## A step-by-step search among crystals that contain zinc for a target formation energy

Here is our question. Which of 15 crystals that contain zinc has a formation energy of -1.7828 eV/atom, within 0.0800 eV/atom? We calculate the formation energy for one candidate at a time, using PBE in Quantum ESPRESSO 7.5. Here is a table of the volume per atom for all candidates. The values come from earlier calculations.

\begin{tabular}{lrr}
\hline
candidate & structure & volume per atom (Å³) \\
\hline
Zn3TeSeS & Imm2 & 24.2 \\
MgZn5O6 & Cm & 12.3 \\
Zn5CuO6 & P3m1 & 12.2 \\
La2ZnAu & P4/mmm & 26.9 \\
MgZnO2 & C2/m & 9.9 \\
Mg6ZnO7 & R-3m & 9.7 \\
ZnCdSiS4 & Imma & 19.9 \\
ZnCdO2 & P-4m2 & 14.5 \\
Zn3Cd3Se5S & P3m1 & 26.0 \\
ZnBeS2 & P3m1 & 17.3 \\
ZnCrAlFe & P4mm & 13.4 \\
Zn3GeO4 & P3m1 & 13.4 \\
Mg2ZnCdO4 & P4mm & 11.0 \\
MgZnSi2O6 & P2/m & 9.8 \\
Zn3PbTe4 & P3m1 & 33.4 \\
\hline
\end{tabular}

For crystals that contain zinc, a larger volume per atom mostly goes with a higher formation energy. Earlier results show this. It helps us pick the next candidate.

1. First we calculate Zn3TeSeS. The result is -0.6186 eV/atom.
2. The value lies above the target. The next candidate should have a smaller volume per atom. MgZn5O6 has 12.3 Å³, and it gives -1.6213 eV/atom.
3. By a straight line through the last two points, the target lies near 10.4 Å³ in volume per atom. MgZnO2 (9.9 Å³) is nearest and gives -1.9833 eV/atom.
4. A linear estimate from the last two results places the target near a volume per atom of 11.2 Å³. The closest remaining candidate is Mg2ZnCdO4, at 11.0 Å³, giving -1.8339 eV/atom.

This is the crystal we were looking for. The search stops here.